Which biaxial strain in the (001) plane brings the volume per atom of Ga2AsN (Cm) to a set value?

At which biaxial strain in the (001) plane does the volume per atom of Ga2AsN (Cm) reach 17.265 Å³, within 0.020 Å³? You answer this with vdW-DF-cx calculations in SIESTA. You can run the calculation only at -1, -0.5, 0, +0.5 and +1 %.

A first calculation at 0 % gives 17.075 Å³. So far the result is too low. We know that stretching a crystal usually gives it more volume. This tells us which side to search, and the next run uses +0.5 %, which gives 17.171 Å³. From a linear estimate, the target lies at about +0.99 %. You run the nearest setting, +1 %, which gives 17.267 Å³. The value is within the tolerance, and the search ends after three runs.

Here are all the runs so far, listed in the order in which they were done.

```
strain (%)  volume per atom (Å³)
0                         17.075
0.5                       17.171
1                         17.267
```